This section asks which biaxial strain in the (001) plane gives HfWSbP (Imm2) an in-plane stress of 3.1 GPa, within 0.6 GPa, and answers it with PET-MAD-S 1.6 calculations in UPET. Calculations can be done at -2.4, -1.2, +1.2 and +2.4 % and at no other setting.

Starting at −2.4 %, the result is −6.6 GPa. It is known that more stretching needs more tensile stress. With the current value too low, the search continues at −1.2 %, which yields −3.4 GPa. By a linear estimate from the last two runs, the target lies at about +1.2 %. The next run is at +1.2 %, the nearest available setting, and gives 3.2 GPa. With this value the target of 3.1 GPa is met, and no further run is needed.